The question is at which pressure the Fermi velocity of ScNi (CsCl type) comes to 6.368 ×10⁵ m/s, within 0.010 ×10⁵ m/s. It was answered by calculations with LDA using GPAW. Runs are restricted to the settings 0, 4, 8 and 12 GPa.

At 0 GPa, the first calculation yielded 6.287 ×10⁵ m/s. With the first run placed at the end of the range and its value found to be too low, the settings on one side were excluded. The calculation at 4 GPa followed and gave 6.371 ×10⁵ m/s. With this, the target was reached to within the tolerance after two runs in total.